Calculations with MACE-MPA-0 in MACE tell us at which pressure the lattice parameter b of TaWMo2Si4Ge4 (Imm2) equals 9.044 Å within 0.010 Å. The available runs use 0, 5, 10 and 20 GPa, and nothing lies in between.

A first run at 5 GPa returns 9.213 Å.

At this point the value is too high. The next run uses 20 GPa, because pressure usually shortens the lattice parameters, and it gives 9.043 Å.

That is close enough to the target of 9.044 Å, and the search ends here.

Exactly 9.044 Å would correspond to about 19.91 GPa, interpolating between the runs.